At which shear strain between [0001] and [1-100] does the mean nearest-neighbour distance of TaW2Mo2C5 (P3m1) come to 2.157 Å, within 0.002 Å? This is determined here with r2SCAN calculations carried out in the unnamed plane-wave code. It should be kept in mind that the runs are restricted to the settings 0, +1.5, +3 and +4.5 %.

The first calculation, at +3 %, gives 2.170 Å. The value lies above the target. Since one run alone does not indicate the direction to take, a second calculation is done at +4.5 %, which gives 2.158 Å. The value now agrees with the target of 2.157 Å within the tolerance, and the search is complete after two runs.